For AlN (P6_3/mmc), we look for the biaxial strain in the (10-10) plane that gives a minimum direct gap of 3.07 eV, accepting a deviation of 0.02 eV. The runs are done with the unnamed plane-wave code at the PBE level. No settings other than -1.5, -0.75, 0, +0.75 and +1.5 % can be used for a run.

We begin with 0 %, which yields 3.25 eV. The result lies above the target. Since one run gives no direction, we probe at −1.5 % and get 3.41 eV. A straight line through the two latest points gives about +1.69 %. We run the nearest available setting, +1.5 %, and get 3.08 eV. Since this value is within the tolerance, we stop here, after three runs.